### Finding the biaxial strain in the (0001) plane that sets the density of Zr2SN2 (P-3m1)

Task: find the biaxial strain in the (0001) plane at which Zr2SN2 (P-3m1) has a density of 5.741 g/cm³, within 0.020 g/cm³. The runs use PBEsol in VASP. The available settings are -1.5, 0, +1.5 and +3 %, and no others.

First run: +1.5 %. Result: 5.549 g/cm³. At this point the value is too low. The next setting follows from a known fact: stretching a crystal usually lowers its density. So we take −1.5 %. This gives 5.755 g/cm³. That is close enough. The search took two runs.